Question: at which biaxial strain in the (001) plane does the volume per atom of MgSn5O6 (P4mm) reach 18.207 Å³, within 0.020 Å³? We answer it with calculations using rev-vdW-DF2 in VASP. The available settings are 0, +0.75, +1.5 and +2.25 %. There are no runs at any other setting.

First run, at 0 %: 17.932 Å³. Current value: too low. The physics says that stretching a crystal usually gives it more volume, so the next setting is +0.75 %, and it yields 18.057 Å³.

On a straight line through the last two results, the target sits at about +1.65 %. At +1.5 %, the nearest setting, we get 18.166 Å³. The last step helped but fell short, so +2.25 % next. It gives 18.261 Å³. Between +1.5 % and +2.25 % there is no further setting, and the target of 18.207 Å³ lies between their results. Neither is close enough. The nearest is +1.5 % with 18.166 Å³, and a straight line through the two results crosses 18.207 Å³ at about +1.82 %.